The volume per atom of Ga3AlAs4 (P3m1) depends on the pressure. Which pressure gives 23.251 Å³, within 0.080 Å³? GFN1-xTB calculations in tblite 0.8.0 are used to find out. Runs are available only at 0, 1, 2, 3 and 4 GPa.

First run: 0 GPa, giving 23.404 Å³.

Current value: too high. It is known that pressure lowers the volume per atom. That points to 1 GPa, which gives 23.022 Å³. Result: no setting found. The target, 23.251 Å³, sits between the values for the neighbouring settings 0 GPa and 1 GPa. 0 GPa is nearest with 23.404 Å³. A linear estimate places 23.251 Å³ at about 0.4 GPa.